Finding a crystal with the right formation energy among crystals of the NiAs type

Which of 12 crystals of the NiAs type has a formation energy of −0.503 eV/atom, within 0.060 eV/atom? We calculate the formation energy with AM05 in SIESTA, one candidate at a time. The following table collects the volume per atom of each candidate from earlier calculations.

```
candidate  volume per atom (Å³)
AlSb                       23.2
CoAs                       13.4
InSn                       28.7
TiTe                       20.9
CdSe                       22.9
CoSb                       16.4
AlN                         8.5
SiGe                       17.8
NbTe                       23.1
CoP                        11.6
CoBi                       18.3
NbN                        10.6
```

Earlier results tell us something helpful about crystals of the NiAs type: those with a larger volume per atom mostly have a higher formation energy. We let this guide the search.

Our first calculation is for NbN, with a result of −1.314 eV/atom. To bring the value up toward the target, we try TiTe, with a larger volume per atom of 20.9 Å³. The result is −0.630 eV/atom. From a linear estimate through the last two points, the target lay near a volume per atom of 22.8 Å³. The nearest candidate left was CdSe, with 22.9 Å³. Its result was −0.467 eV/atom. This is within the tolerance of the target, so this crystal is the one we were looking for.